Among 14 crystals that contain iron, we look for one with a density of 4.5 g/cm³ within 0.3 g/cm³. The density is calculated for one candidate at a time with PBEsol in VASP. The mean atomic mass of each candidate is already known and is listed below.

```
candidate,structure,mean atomic mass (u)
Fe3NiP4,Pm,43.8
FeCo2Au4,R-3m,137.4
MnFePd2,Pmmm,80.9
Fe5Co2PdPt2,P4/mmm,89.4
Fe4Se3S3,R32,55.6
LiFePt2,P4/mmm,113.2
Sc3FeC4,Immm,29.8
Fe3GeN,Cmcm,50.8
FeCo3Ni6Ru2,Cm,65.6
Ga2FeTe4,P-42m,100.8
TiFeTe,half-Heusler,77.1
Mn2FeNi12Pd,Pmmm,61.0
In8CdFe,C222,108.7
BaFe2As2,I4/mmm,79.8
```

Earlier results are available for crystals that contain iron. They show that the density mostly rises with the mean atomic mass, so a higher mean atomic mass points to a higher density. This guides the selection. For Ga2FeTe4, the first candidate, the density is 5.7 g/cm³. This result is too high, so the next candidate should have a lower mean atomic mass. It is Fe5Co2PdPt2, with a mean atomic mass of 89.4 u, and gives 12.0 g/cm³. The rule of thumb fails for Fe5Co2PdPt2, whose result moved away from the target. The mean atomic mass does not account for everything. Since the value is too high, Fe3NiP4 is taken next for its lower mean atomic mass of 43.8 u. The result is 6.5 g/cm³. Since the value is too high, Sc3FeC4 is taken next for its lower mean atomic mass of 29.8 u. The result is 4.6 g/cm³. The result agrees with the target of 4.5 g/cm³ within the tolerance. This crystal is the one looked for.